Problem: among 9 crystals of space group Imm2, find one with a volume per atom within 0.700 Å³ of 27.898 Å³. Method: PBE, in the unnamed plane-wave code, calculating one candidate after another. To guide the search, we use the mean atomic mass of each candidate, which is already available:

\begin{tabular}{lr}
\hline
candidate & mean atomic mass (u) \\
\hline
GeAs2Te2S2 & 77 \\
GeSb2Te2S2 & 91 \\
AlIn2As2P & 73 \\
CdHgPb3Se5 & 133 \\
HfNbSnO6 & 54 \\
In5As3P2 & 86 \\
AlIn6BP6N2 & 59 \\
VNiAu & 102 \\
CdHg4TeSe4 & 136 \\
\hline
\end{tabular}

Among crystals of space group Imm2, a higher mean atomic mass mostly goes with a larger volume per atom, according to earlier results. This helps us choose the next candidate.

1. The first candidate is AlIn2As2P, and its volume per atom comes out as 26.318 Å³.
2. The value falls short, which points to a crystal with a higher mean atomic mass. For GeAs2Te2S2 (mean atomic mass 77 u) the calculation yields 27.441 Å³.

We have found the crystal we were looking for, which ends the search.